Here the goal is a minimum direct gap of 3.800 eV for ZnS (R3m), within 0.010 eV, and the setting to vary is shear strain between [11-20] and [1-100]. All runs use mBJ in VASP. All calculations start from structures already relaxed with PBEsol. As for the grid, it covers 0, +2.25, +4.5 and +6.75 % and nothing in between, since no other settings could be run.

I began at 0 % and got 3.828 eV. With the first run at the end of the range already too high, the search could only move one way. Running +2.25 % gave 3.777 eV. No setting hits the target. The target of 3.800 eV lies between the results for 0 % and +2.25 %, two neighbouring settings, but neither is within tolerance. The closest is +2.25 % at 3.777 eV, and a straight line between the two results reaches the target at about +1.2 %.